At which share of Se replaced by N does the mean nearest-neighbour distance of ScSe (rock salt) reach 2.69 Å, within 0.02 Å? Calculations with PBEsol in VASP answer this. Calculations are available only at 0, 25, 50, 75 and 100 %.

A first run at 100 % yields 2.24 Å.

The first run used an extreme setting and gave a value that is too low, which leaves settings on one side only. The next is 75 %, giving 2.37 Å.

By a straight line through the last two results, the target lies at about 13 %. Run at the nearest setting, 25 %: 2.61 Å.

A straight line through the last two runs reaches the target at about 8 %. The nearest available setting, 0 %, gives 2.70 Å.

The result is within the tolerance, so the search stops here, after four runs.